# The share of Hf replaced by Zr at which HfNiSn (half-Heusler) attains a chosen volume per atom

Using UPET with PET-OMAD-S, we looked for the share of Hf replaced by Zr at which HfNiSn (half-Heusler) attains a volume per atom of 18.506 Å³, accepting results within 0.010 Å³. Runs are available at 0, 25, 50, 75 and 100 % and at no other settings.

At 0 %, the starting point, the result is 18.386 Å³.
Because the first run was already at a limit of the range and came out too low, the remaining choices all fall on one side. 25 % was next in line and produced 18.448 Å³.
From a straight line through the last pair of results, the target should be reached near 48 %. The nearest setting available to us is 50 %, and it yields 18.507 Å³.
This is close enough to 18.506 Å³ to satisfy the tolerance, and the search stops at this point.

All of the runs described above are summarised in the following table, in chronological order.

| share replaced (%) | volume per atom (Å³) |
|---|---|
| 0 | 18.386 |
| 25 | 18.448 |
| 50 | 18.507 |